The question: which of 11 crystals of space group P3m1 that contain platinum has a density of states near the Fermi level of 0.97 states/eV per atom, within 0.03 states/eV per atom? The density of states near the Fermi level is calculated with r2SCAN in VASP, one candidate at a time. The crystal structures were relaxed beforehand with PBEsol. Each candidate's mean atomic mass is known in advance, as follows:

<table>
<tr><th>candidate</th><th>mean atomic mass (u)</th></tr>
<tr><td>Al6CoPt3</td><td>80.6</td></tr>
<tr><td>CoPtRuSi6</td><td>58.2</td></tr>
<tr><td>FeCoPt</td><td>103.3</td></tr>
<tr><td>PtRhMo2</td><td>122.5</td></tr>
<tr><td>Al6Pt3Ir</td><td>93.9</td></tr>
<tr><td>MnNiPt</td><td>102.9</td></tr>
<tr><td>Co5Ni2Pt3</td><td>99.7</td></tr>
<tr><td>CoNiPt</td><td>104.2</td></tr>
<tr><td>Co2NiPt</td><td>92.9</td></tr>
<tr><td>Co5CuPt2</td><td>93.5</td></tr>
<tr><td>FeNiPt</td><td>103.2</td></tr>
</table>

The trend holds within crystals of space group P3m1 that contain platinum. Earlier results link a higher mean atomic mass to a higher density of states near the Fermi level in most cases. So the mean atomic mass guides the choice. First candidate: FeNiPt, with a density of states near the Fermi level of 0.76 states/eV per atom. Too low. The next choice is PtRhMo2, whose mean atomic mass is higher, at 122.5 u. Its result is 1.01 states/eV per atom. Too high. The next choice is CoNiPt, whose mean atomic mass is lower, at 104.2 u. Its result is 0.96 states/eV per atom. This is the crystal we were looking for. Its result matches the target, 0.97 states/eV per atom.